Which of the 11 crystals of space group Cmcm reaches a Debye temperature of 362 K, within 20 K, follows from calculations with PBEsol in the unnamed plane-wave code, run for one candidate at a time. Earlier calculations provide the mean nearest-neighbour distance of every candidate. The table shows these values.

| candidate | mean nearest-neighbour distance (Å) |
|---|---|
| ZrSn2 | 2.96 |
| V3Mo | 2.55 |
| Zr3Te2Se | 2.81 |
| TiNb2N3 | 2.16 |
| Hf3AlN | 2.35 |
| KAg2I3 | 2.95 |
| RbAg2I3 | 2.97 |
| CsAg2I3 | 2.98 |
| ZrPb2 | 3.08 |
| NiB | 1.93 |
| ScZnAu | 2.73 |

For crystals of space group Cmcm, earlier results link a larger mean nearest-neighbour distance to a lower Debye temperature in most cases. The choice of the next candidate follows this trend.

The first result, for KAg2I3, is 112 K.

The result falls short of the target. The search moves to a smaller mean nearest-neighbour distance and takes V3Mo (2.55 Å), which gives 350 K.

This matches the target of 362 K, and the search ends after two runs.